We look for the pressure at which RuGeSe4 (Cmmm) has a density of 6.09 g/cm³, within 0.01 g/cm³. All runs use PBE in VASP. Calculations can be run at 0, 0.5, 1 and 2 GPa and at no other settings.

We start at 0 GPa and obtain 5.99 g/cm³.

The value so far is too low. Since pressure raises the density, the next run used 1 GPa, which gave 6.09 g/cm³.

This is within tolerance of the target, so the search ends.